Among 11 crystals that contain tungsten, which has a Young's modulus of 165 GPa, within 20 GPa? We calculate the Young's modulus for one candidate after another with LDA in VASP. From earlier calculations, the candidates have the following volume per atom:

<table>
<tr><th>candidate</th><th>structure</th><th>volume per atom (Å³)</th></tr>
<tr><td>NiW</td><td>P4/mmm</td><td>12.7</td></tr>
<tr><td>TaV2W3</td><td>Cmmm</td><td>14.8</td></tr>
<tr><td>KW3</td><td>Fm-3m</td><td>16.8</td></tr>
<tr><td>WC</td><td>WC type</td><td>10.2</td></tr>
<tr><td>WMo3N4</td><td>P-6m2</td><td>9.7</td></tr>
<tr><td>WMoSi4</td><td>Cmmm</td><td>13.2</td></tr>
<tr><td>TiTaW2Mo4</td><td>P4/mmm</td><td>15.3</td></tr>
<tr><td>AlNiWMo</td><td>F-43m</td><td>13.7</td></tr>
<tr><td>WMoSi4</td><td>C2/m</td><td>13.2</td></tr>
<tr><td>CrWSi4</td><td>Cmmm</td><td>12.5</td></tr>
<tr><td>NbWO4</td><td>Cmmm</td><td>11.1</td></tr>
</table>

Among crystals that contain tungsten, a larger volume per atom mostly goes with a lower Young's modulus, according to earlier results. The search uses this rule.

The first run concerns TaV2W3 and gives 264 GPa.

The result exceeds the target. We therefore choose TiTaW2Mo4, whose volume per atom is larger (15.3 Å³), and obtain 301 GPa.

The result for TiTaW2Mo4 moved away from the target, against the rule of thumb. The volume per atom is therefore not the only factor. The search continues. Since the value is too high, the next candidate should have a larger volume per atom. KW3 (16.8 Å³) is chosen and gives 153 GPa.

Since this agrees with the target 165 GPa, the crystal sought has been found.